The search covers 9 crystals of space group Pnma that contain selenium, and ends when a candidate with a mean nearest-neighbour distance of 2.7517 Å, within 0.0400 Å, is found. Each r2SCAN calculation is done in VASP 6.6.1. The mean atomic mass of each candidate is already known and is listed below.

| candidate | mean atomic mass (u) |
|---|---|
| BiSeBr | 122.6 |
| BiSeI | 138.3 |
| MnSeO3 | 36.4 |
| BiSeCl | 107.8 |
| In2Se3 | 93.3 |
| NaScSe2O6 | 32.2 |
| Sc2Se3 | 65.4 |
| Bi2Se3 | 131.0 |
| Ba2CdSe3 | 104.0 |

For crystals of space group Pnma that contain selenium, previous results suggest that the mean nearest-neighbour distance is mostly larger when the mean atomic mass is higher, and the candidates are chosen with this in mind. First, Ba2CdSe3 is calculated: 2.8702 Å. Too high, so Sc2Se3 is chosen next for its lower mean atomic mass of 65.4 u. Its result is 2.7548 Å. This crystal is therefore the one that was looked for, and no further candidates need checking.